At which strain along [100] under uniaxial stress does the density of ScTaC2 (Pmmn) reach 8.970 g/cm³, within 0.010 g/cm³? We answer this with r2SCAN calculations in VASP. We can run calculations at -3, -2, -1 and 0 %, and at no other settings.

A first calculation at 0 % yields 8.837 g/cm³. So far the value is too low. Since stretching a crystal usually lowers its density, the next run moves to the side that this points to, with -2 %, and gives 8.946 g/cm³. We are heading in the right direction but are not there yet. A run at -3 %, further along, gives 9.001 g/cm³. Between -3 % and -2 %, which sit next to each other among the available settings, the result crosses the target of 8.970 g/cm³. Neither one falls within the tolerance, though, so the search stops without a match. -2 % comes closest with 8.946 g/cm³, and a straight line between the two would hit the target near -2.4 %.